For Si5GeN8 (I-4), the task is to find the pressure at which the minimum direct gap equals 3.93 eV to within 0.01 eV. The runs below are PBEsol calculations done in Quantum ESPRESSO 7.5. The runs can only be made at the following settings: 0, 4, 8 and 12 GPa.

At 0 GPa, the first run gives a value of 3.77 eV. The first run was made at an extreme setting, and the result was below the target. This leaves settings on one side only. We therefore try 4 GPa next and obtain 3.86 eV. If we draw a straight line through the last two results, it meets the target at roughly 7.1 GPa. We use the closest setting, 8 GPa, and obtain 3.93 eV. After three runs, we have our answer: at 8 GPa, the value is 3.93 eV.